We want to find the biaxial strain in the (10-10) plane at which LiMg (WC type) attains a strain normal to the plane of −0.71 %, to within 0.10 %. This is done with a series of calculations using PBE in VASP 6.6.1. A run is possible at each of -1.5, -0.75, +0.75 and +1.5 %, and these are the only settings we can use.

A first calculation at −0.75 % returns 0.49 %. The result up to this point is too high. It is known that a crystal that is stretched in a plane usually gets thinner across it, so the setting has to be shifted accordingly, and with +0.75 % the calculation gives −0.69 %. The result is close enough to the target value of −0.71 % to fall within the tolerance, and the search is complete after two runs.